The minimum direct gap of Ta2O5 (Cmmm) is to be brought to 4.472 eV, within 0.005 eV, by choosing the biaxial strain in the (001) plane. Calculations use HSE06@PBE in GPAW 26.7.0. Structure relaxation had been done separately with PBEsol. Only the settings -3.6, -2.4, -1.2 and 0 % are available for calculation.

The search starts at -1.2 %, which gives 4.507 eV. Too high a value results. A second run at -2.4 % is made to find the direction and gives 4.472 eV. The deviation from 4.472 eV is within the tolerance. In total, the search took two runs.